Calculations with MACE-MPA-0+D3(BJ) in MACE are used to find the strain along [0001] under uniaxial stress at which Ga3AlAs4 (P3m1) has a mean nearest-neighbour distance of 2.450 Å, within 0.001 Å. Calculations can be performed at -1.5, -0.75, 0, +0.75 and +1.5 % only.

A first calculation at −1.5 % gives 2.448 Å. The result is too low, and because stretching a crystal usually moves its atoms apart, the search moves to 0 %. This run gives 2.458 Å. The results at −1.5 % and 0 % lie on either side of the target. A run at −0.75 %, in between, gives 2.454 Å. Between −1.5 % and −0.75 % the result passes the target of 2.450 Å, but both values stay outside the tolerance and no further setting is available. The best result is 2.448 Å, at −1.5 %. A straight line through the two results reaches the target at about −1.25 %.